### Tuning the density of FeCo2Ge (Heusler) by pressure

Calculations (PBE, VASP 6.6.1) are used to find at which pressure the density of FeCo2Ge (Heusler) equals 8.668 g/cm³, to within 0.020 g/cm³. The available settings are limited to 0, 2.5, 5, 7.5 and 10 GPa.

A first run at 10 GPa gives 9.105 g/cm³.

The value so far is too high. Since pressure raises the density, the next setting was taken on the side this indicates: 5 GPa, which gave 8.898 g/cm³.

A straight line through the last two runs reaches the target at about -0.6 GPa. The nearest available setting, 0 GPa, gives 8.674 g/cm³.

This is within the tolerance, and the search ends.